## A search over biaxial strain in the (110) plane for a target volume per atom of Cu2HgGeS4 (I-42m)

We want to find the biaxial strain in the (110) plane at which the volume per atom of Cu2HgGeS4 (I-42m) reaches 19.573 Å³, within 0.020 Å³. To answer this, we run calculations with PBEsol in the unnamed plane-wave code. For this question, the available settings are -1, -0.5, 0, +0.5 and +1 %, and we cannot compute any values in between.

We begin with a run at 0 %, which gives 19.464 Å³. So far the result is too low. We know that stretching a crystal usually gives it more volume. This points to +1 %, which yields 19.693 Å³. Drawing a straight line through the last two results, we place the target at about +0.48 %. At +0.5 %, the nearest setting we can use, the result is 19.578 Å³. With 19.578 Å³ at +0.5 %, the search reaches its target. It needs three runs.